**Finding a suitable minimum direct gap among crystals of two elements**

This search looked for a crystal among 14 crystals of two elements with a minimum direct gap of 3.4 eV, within 0.2 eV. The minimum direct gap was computed one candidate at a time, with revPBE in ABINIT.

The table below lists the volume per atom of each candidate, taken from earlier calculations.

```
candidate            volume per atom (Å³)
ZrO2 (fluorite)                    11.333
SiC (zinc blende)                  10.582
Li2S (antifluorite)                16.022
InP (wurtzite)                     27.141
TiO2 (Fd-3m)                       24.914
SrS (rock salt)                    28.563
TiO2 (fluorite)                     9.523
MgO (rock salt)                     9.859
ZnTe (zinc blende)                 30.447
ZnSe (zinc blende)                 24.252
SiO2 (rutile)                       8.084
GaP (zinc blende)                  21.291
SnO2 (Fd-3m)                       29.788
SiO2 (Fd-3m)                       17.344
```

For crystals of two elements, earlier results had shown that a larger volume per atom mostly went with a smaller minimum direct gap. The next candidate was chosen with this in mind.

1. First, InP was calculated, giving a minimum direct gap of 0.4 eV.
2. To bring the value up, a candidate with a smaller volume per atom was needed. The choice was ZrO2, at 11.333 Å³, and its result was 3.7 eV.
3. This was too high, so a crystal with a larger volume per atom was chosen next: Li2S, whose volume per atom was 16.022 Å³. It gave 4.2 eV.
4. Contrary to the rule of thumb, the result for Li2S was further from the target. So the volume per atom was not all that counted, and I carried on with the search. Because the result was too high, the search turned to a larger volume per atom. SiO2 (Fd-3m), with a volume per atom of 17.344 Å³, gave 5.6 eV.
5. The result for SiO2 (Fd-3m) moved away from the target, against the rule of thumb, which showed that the volume per atom was not all that mattered. The search continued. To bring the value down, a candidate with a larger volume per atom was needed. The choice was TiO2 (Fd-3m), at 24.914 Å³, and its result was 3.3 eV.

This crystal was therefore the one sought, found after five runs.